### Picking one of the crystals that contain indium by its band gap

Using HISS+SOC in the unnamed code, the band gap of 11 crystals that contain indium is calculated one at a time until one comes to 0.97 eV, within 0.08 eV. I should mention that the geometries were relaxed with r2SCAN before these calculations were done. The mean atomic mass of each candidate is already known and is listed below.

```
candidate          mean atomic mass (u)
In5SbAs3P (R3m)                      95
In2CuAgTe4 (I-4)                    114
AlGa3InAs5 (R3m)                     73
GaIn3As4 (Pmm2)                      89
In2Au2Pd (P-3m1)                    146
In2SbAs (Pmn2_1)                    107
GaIn3P4 (Pmm2)                       67
In3BiS6 (P2_1/m)                     75
In2Au2Sn (P-3m1)                    148
Ga3In2As5 (I-4m2)                    81
In6Pd (P4/mmm)                      114
```

The choice was guided by earlier results for crystals that contain indium, where those with a higher mean atomic mass mostly had a smaller band gap.

I started with In5SbAs3P, which gave 0.00 eV.

That is too low, so the next candidate has a lower mean atomic mass: GaIn3P4, with 67 u. It gave 1.92 eV.

From the two latest results, a straight line suggests a mean atomic mass of roughly 81 u. Among the remaining candidates, Ga3In2As5 is closest with 81 u. Its result was 0.96 eV.

That matches the target of 0.97 eV within the tolerance, so this is the crystal I was looking for. It took three runs to find it.